Which of the crystals that contain fluorine reaches a given density

Among 13 crystals that contain fluorine, the search looks for one with a density of 2.87 g/cm³ (within 0.10 g/cm³). Each candidate is calculated separately with PET-OMat-S in UPET 0.3.1. Below, the candidates are listed with their mean atomic mass, which did not need to be calculated for the search.

```
candidate	structure	mean atomic mass (u)
ZnHF	half-Heusler	28.5
CuF	zinc blende	41.3
CaHF	P4_222	20.0
VMoCl2F6	Fm-3m	33.2
SnF2	rutile	52.2
KNb4O5F	P4/mmm	46.3
MgF2	P3_121	20.8
CaLiAlF6	P-31c	20.9
SbF3	Fm-3m	44.7
ZrCrF6	Fm-3m	32.2
CaClF	P4/nmm	31.5
KNaCoF4	I4mm	28.1
YSeF	R-3m	62.3
```

For crystals that contain fluorine, the mean atomic mass and the density have mostly risen together in earlier results. Those with a higher mean atomic mass tend to have a higher density, and this guides the choice.

First, ZrCrF6 is calculated. Its density is 2.99 g/cm³.

To bring the result down, the search picks a crystal with a lower mean atomic mass: CaClF (31.5 u). It gives 2.96 g/cm³.

The search stops here, since this crystal is the one that was looked for.